A crystal with a set band gap among crystals of three elements

Which of 8 crystals of three elements has a band gap of 1.21 eV, within 0.20 eV? The band gap is calculated with PBEsol in FLEUR, one candidate at a time. The mean atomic mass is already known for every candidate:

| candidate | structure | mean atomic mass (u) |
|---|---|---|
| ZrPtSi | Pnma | 104.8 |
| Cs2SnF6 | Fm-3m | 55.4 |
| LuAlO3 | R-3c | 50.0 |
| Co2NiRh | Pmm2 | 69.9 |
| BaCu2O2 | I4_1/amd | 59.3 |
| Li2PdSb | F-43m | 60.5 |
| YMnSi | P4/nmm | 57.3 |
| AlIn2Sb3 | I-4m2 | 103.7 |

The choice draws on earlier results for crystals of three elements: there, a higher mean atomic mass usually comes with a smaller band gap.

The first run, on Co2NiRh, yields 0.00 eV.

Since the result lies below the target, BaCu2O2 comes next, with a lower mean atomic mass of 59.3 u. Its value is 1.27 eV.

With this result, the crystal sought is found after two runs.